It was to be found at which biaxial strain in the plane normal to [111] the minimum direct gap of SrTiO3 (cubic perovskite) comes to 2.10 eV, within 0.01 eV. For this, calculations were run with PBEsol in the unnamed code. The settings at which runs are possible are limited to -2.5, -2, -1.5, -1, -0.5 and 0 %.

The search was started at 0 %, where 2.19 eV was obtained.

Since the first run already used an extreme setting and its value came out too high, the search could only continue in one direction. The next run was made at -1 %, which gave 2.15 eV.

The last step went the right way but not far enough, so -1.5 %, further on, was run next. It gave 2.13 eV.

The step brought the value closer, but not close enough, so -2 % was tried next, further in the same direction. It gave 2.10 eV.

The tolerance is met by this value, so the search was concluded.